Sought: which of 10 crystals that contain selenium has a band gap of 1.95 eV, within 0.08 eV. The band gap is calculated with PBE in VASP, one candidate at a time.

Values of formation energy from earlier calculations are given for each candidate in the table below.

```
candidate,structure,formation energy (eV/atom)
Na3CaYSe4,P-43m,-1.276
Ge4Se3S,Pmmm,-0.202
Pb5Se3S2,R-3m,-0.557
Ge2Se3S,P1,-0.282
Zr2HfSe6,P-3m1,-0.996
Ba2Sr2TeSe3,P4mm,-1.957
BiPSe4,Cm,0.004
ZrHfSe4,I4_1/a,-1.063
Zn2Hg2TeSe2S,R3m,-0.348
NiCuSe2,P3m1,-0.140
```

Earlier results for crystals that contain selenium show that those with a higher formation energy mostly have a smaller band gap. This was used to guide the choice.

First candidate: Pb5Se3S2. Result: 0.44 eV. To bring the result up, Ba2Sr2TeSe3 is calculated next, with a lower formation energy of -1.957 eV/atom. It gives 1.91 eV. With this, a crystal matching the target of 1.95 eV is identified. The search ends here.